# Strain along [0001] under uniaxial stress required for a target uniaxial stress of SrCuSb (P6_3/mmc)

The strain along [0001] under uniaxial stress is sought at which SrCuSb (P6_3/mmc) has a uniaxial stress of -0.55 GPa within 0.10 GPa. Each run is a revPBE calculation in SIESTA. Settings other than -2, -1, +1 and +2 % are not available.

First run: -2 %, with -1.13 GPa. The current value is too low. It is known that more stretching needs more tensile stress, so the search moves to +1 % and obtains 0.53 GPa.

The last two runs, joined by a straight line, reach the target at about -1.0 %. The run at -1 %, the nearest setting, yields -0.57 GPa. The result is within the tolerance, so the search stops here, after three runs.

All runs described above, in order of execution:

| strain (%) | uniaxial stress (GPa) |
|---|---|
| -2 | -1.13 |
| 1 | 0.53 |
| -1 | -0.57 |